Goal: among 12 crystals that contain selenium, find one with a longitudinal speed of sound of 4.5 km/s within 0.1 km/s. The longitudinal speed of sound is computed with PBE in Quantum ESPRESSO 7.5 for one candidate after another. The mean atomic mass of each candidate is known in advance, as listed here.

```
candidate           mean atomic mass (u)
Mg3Zn2CdSe6 (P3m1)                 65.83
GaInCdSe4 (I-4)                    87.55
MgSe (rock salt)                   51.64
YSe (rock salt)                    83.94
BeCdSeS (P3m1)                     58.11
VCu3SeS3 (R3m)                     52.09
CdSe (wurtzite)                    95.69
Zn4TeSe2S (P3m1)                   72.39
HgSe (zinc blende)                139.78
Mg3Se2S (P3m1)                     43.82
Hg4TeSe3 (P-43m)                  145.86
Cd2TeSe (P-4m2)                   107.85
```

Earlier results for crystals that contain selenium show that those with a higher mean atomic mass mostly have a lower longitudinal speed of sound. This relation guides the choice among the candidates. Starting with HgSe, I obtain a longitudinal speed of sound of 2.8 km/s. The value lies below the target, which points to a lower mean atomic mass. The next candidate is Mg3Zn2CdSe6, with 65.83 u, and it yields 4.2 km/s. A straight line through the last two results puts the target at a mean atomic mass of about 49.98 u. Of the remaining candidates, MgSe comes nearest (51.64 u), and it gives 5.3 km/s. A straight line through the last two points gives a target mean atomic mass of roughly 61.96 u. Among those left, BeCdSeS is closest at 58.11 u, and its result is 4.4 km/s. That is within tolerance of the target, so this is the crystal the search was for.